Question: which of 10 crystals that contain boron has a degree of spin polarisation near the Fermi level of 33.1 %, within 2.0 %? The degree of spin polarisation near the Fermi level is calculated with PBE in the unnamed plane-wave code, one candidate at a time. Each candidate's mean nearest-neighbour distance, taken from earlier calculations:

| candidate | structure | mean nearest-neighbour distance (Å) |
|---|---|---|
| Al2CoB6 | R-3m | 1.929 |
| Mn2WB4 | Immm | 1.968 |
| Zn2Co6BN | P4/mmm | 2.010 |
| TiCrMo2B4 | Amm2 | 2.047 |
| Fe3CoB2 | Fmm2 | 2.136 |
| Fe2CoNiB4 | Pm | 1.960 |
| FeNiB2 | I-4m2 | 1.956 |
| MnAl2B6 | R-3m | 1.913 |
| Fe2B | I4/mcm | 2.145 |
| Mn2Pt3Ir3B2 | P4mm | 2.226 |

The choice is guided by earlier results for crystals that contain boron: a larger mean nearest-neighbour distance has mostly come with a lower degree of spin polarisation near the Fermi level.

First candidate: Al2CoB6, with a degree of spin polarisation near the Fermi level of 46.0 %. To come down, the next choice is Zn2Co6BN, whose mean nearest-neighbour distance of 2.010 Å is larger. It gives 32.6 %. With this result the search has found its crystal, after two runs.